## Finding a crystal with a wanted bulk modulus among crystals that contain selenium

In this example, the question is which of 9 crystals that contain selenium has a bulk modulus of 46.47 GPa, within 1.00 GPa. We calculate the bulk modulus for one candidate at a time, using Stillinger-Weber in LAMMPS. The table below collects the mean nearest-neighbour distance for all candidates, known from earlier calculations.

| candidate | structure | mean nearest-neighbour distance (Å) |
|---|---|---|
| Cd12TeSeS10 | P1 | 2.5372 |
| Cd6Te2SeS3 | P3m1 | 2.5848 |
| Zn5TeSeS3 | C222 | 2.4098 |
| Hg5Te2Se3 | R3m | 2.6657 |
| Zn3CdSe4 | P-43m | 2.4806 |
| Zn4Te2SeS | P3m1 | 2.4748 |
| Cd6Hg2Te6SeS | R3m | 2.6788 |
| Cd3TeSeS | Imm2 | 2.6188 |
| Zn8TeSe7 | R3m | 2.4642 |

Earlier results for crystals that contain selenium show that those with a larger mean nearest-neighbour distance mostly have a lower bulk modulus. We can use this to guide the choice.

To start, we calculate Zn3CdSe4 and obtain 67.09 GPa.

The value lies above the target. A crystal with a larger mean nearest-neighbour distance is therefore next: Cd3TeSeS, whose mean nearest-neighbour distance is 2.6188 Å. It gives 50.36 GPa.

Using a straight line through the two latest results, the estimate is a mean nearest-neighbour distance of about 2.6509 Å. Of the candidates left, Hg5Te2Se3 (2.6657 Å) is closest, and its result is 47.01 GPa.

This is the crystal we were looking for, so the search is finished.